### Matching a target c-axis lattice thermal conductivity at 300 K within crystals of three elements

Problem: from 13 crystals of three elements, find a crystal with a c-axis lattice thermal conductivity at 300 K of 12.6 W/(m K) (tolerance 1.0 W/(m K)). The c-axis lattice thermal conductivity at 300 K is computed with PET-OMat-S+D3(BJ) in UPET for one candidate at a time. The table below gives the transverse speed of sound of every candidate, taken from earlier calculations.

```
candidate	transverse speed of sound (km/s)
LaLuO3 (P-6m2)	2.33
NbAlO4 (I-4m2)	3.76
CsZnSb (P-6m2)	1.89
GaInP2 (P3m1)	2.88
CsZnAs (P-6m2)	1.96
Ga5InP6 (P3m1)	3.18
RbCdP (P4/nmm)	1.90
Ga4In3As7 (R3m)	2.33
CdPbAs2 (I-42d)	1.42
CsZnP (P-6m2)	2.15
KCdP (P4/nmm)	2.15
Zn3CdO4 (P-4m2)	2.25
Ga4In3P7 (R3m)	2.92
```

The choice is guided by a trend seen in earlier results for crystals of three elements: where the transverse speed of sound is higher, the c-axis lattice thermal conductivity at 300 K is mostly higher. The first candidate is CsZnP. Its c-axis lattice thermal conductivity at 300 K comes out as 1.5 W/(m K). Since the value falls short of the target, we turn to a crystal with a higher transverse speed of sound, Ga4In3P7 (2.92 km/s). Its result is 22.1 W/(m K). The result is above the target. The next candidate should have a lower transverse speed of sound, and LaLuO3 (transverse speed of sound 2.33 km/s) gives 12.6 W/(m K). LaLuO3 meets the target with 12.6 W/(m K), after three runs.